**Finding the strain along [110] under uniaxial stress at which Na4SnS4 (P-42_1c) reaches a wanted transverse strain**

We look for the strain along [110] under uniaxial stress at which Na4SnS4 (P-42_1c) has a transverse strain of 0.5 % (to within 0.1 %), using PET-OMAD-S in UPET 0.3.1. Runs can be performed at -2, -1, +1 and +2 %, but not at any intermediate setting.

Our first run is at +1 % and gives -0.2 %. So far the value is too low. We know that a crystal that is stretched in one direction usually shrinks across it, so the search continues with -1 % and obtains 0.2 %. A straight line through the last two runs reaches the target at about -2.5 %. The nearest available setting, -2 %, gives 0.5 %. This is within the tolerance, so the search ends here after three runs.

All the runs described above appear in the following table, in the order in which they were made.

\begin{tabular}{lr}
\hline
strain (\%) & transverse strain (\%) \\
\hline
1 & -0.2 \\
-1 & 0.2 \\
-2 & 0.5 \\
\hline
\end{tabular}